Finding the strain along [11-20] under uniaxial stress at which the mean nearest-neighbour distance of YSc5In2N8 (R3m) is 2.2690 Å, within 0.0020 Å, took several SevenNet-l3i5+D3(BJ) calculations in SevenNet 0.13.0, which I describe below. The settings open to us are 0, +1.5, +3 and +4.5 %, and no other values can be run.

The first run, at 0 %, gave 2.2797 Å.
With the first run at the very end of the range and its value too high, there was just one direction left to go. +3 % came next and gave 2.2581 Å.
On a straight line through the previous two points the target falls at about +1.5 %. Taking the nearest setting, +1.5 %, gave 2.2690 Å.
Since this lies within the tolerance, the search was complete after three runs.